# Search for the biaxial strain in the (001) plane that gives TiTa3Nb2C3 (Cm) a target density of states near the Fermi level

At which biaxial strain in the (001) plane does TiTa3Nb2C3 (Cm) have a density of states near the Fermi level of 0.51 states/eV per atom? A deviation of up to 0.01 states/eV per atom is accepted. The search uses PBEsol calculations run in CP2K 2026.2. Structures were not relaxed in this step. They had been relaxed beforehand with r2SCAN. Runs are possible only at the following settings: -1, 0, +1 and +2 %.

The search starts at 0 %. The result is 0.44 states/eV per atom. The result lies below the target. The direction of change is not yet known. A second run follows at -1 %. It gives 0.36 states/eV per atom. Drawing a straight line through the last two runs puts the target at about +0.9 %. The run is made at +1 %, as close as possible. It gives 0.51 states/eV per atom. The target of 0.51 states/eV per atom is met within the tolerance. The search stops here.